Adjusting biaxial strain in the (001) plane to bring Ga3AlAs4 (P-43m) to a target band gap

Aim of these runs: find the biaxial strain in the (001) plane at which the band gap of Ga3AlAs4 (P-43m) comes to 1.272 eV within 0.010 eV. Method: r2SCAN, program: VASP. The settings available to me are -1.2, 0, +1.2 and +2.4 %, and no others.

At 0 % the first run gives 1.245 eV. Too low. With a single run I cannot tell the direction, so I make a second run at −1.2 %, which gives 1.296 eV. Neither −1.2 % nor 0 % gets within the tolerance of the target, although 1.272 eV lies between their results and no setting lies between them. I record −1.2 % as closest, at 1.296 eV. By linear interpolation, 1.272 eV would be reached at about −0.6 %.